Finding the number of layers that gives MoSe2 (R3m) its target band gap

We want the number of layers at which the band gap of MoSe2 (R3m) comes to 1.6 eV, give or take 0.1 eV. Calculations with LDA in PySCF 2.15.1 should tell us. The crystal structures had been relaxed beforehand with PBE+D3(BJ). Keep in mind that the calculations can only be done at 1, 2, 3 and 4 layers.

We start at 3 layers and get 0.9 eV.

Too low so far. One run is not enough to know which way to go, so a second one at 2 layers follows, giving 1.1 eV.

Still short of the target after a step in the right direction, we continue to 1 layer, which gives 1.6 eV.

Good enough: it is inside the tolerance band around 1.6 eV, so no further runs are needed.